### Search over thickness of a film with (110) faces for a specified minimum direct gap of HgSe (zinc blende)

The question is at which thickness of a film with (110) faces the minimum direct gap of HgSe (zinc blende) reaches 0.682 eV, within 0.030 eV. Calculations with PBE+D3(BJ) in VASP are used to answer it. Prior to these calculations, all structures had been relaxed using PBE. Only the settings 4.4, 6.6, 8.9 and 11.1 Å were available for the calculations.

A first calculation was made at 4.4 Å. It gave 1.117 eV.

Because the first run was made at the extreme setting and its result was too high, the search can proceed in one direction only. The run at 6.6 Å followed and gave 0.664 eV.

The run at 6.6 Å gives 0.664 eV, which satisfies the target. This concludes the search, which required two runs.